## Sr2HfRuO6 (I4/m): the biaxial strain in the (100) plane that gives a chosen strain normal to the plane

The strain normal to the plane of Sr2HfRuO6 (I4/m) should reach -1.97 % within 0.20 %. The biaxial strain in the (100) plane is varied to find the point. Method: MACE-MPA-0, program: MACE 0.3.16. The choice is limited to -2, -1, +1 and +2 %. Runs at other settings are not possible.

First setting +1 %. The value comes out as -0.97 %.

Current value: too high. Since a crystal that is stretched in a plane usually gets thinner across it, the search moves toward +2 %. The run at +2 % gives -1.91 %.

This lies within the tolerance. The search ends.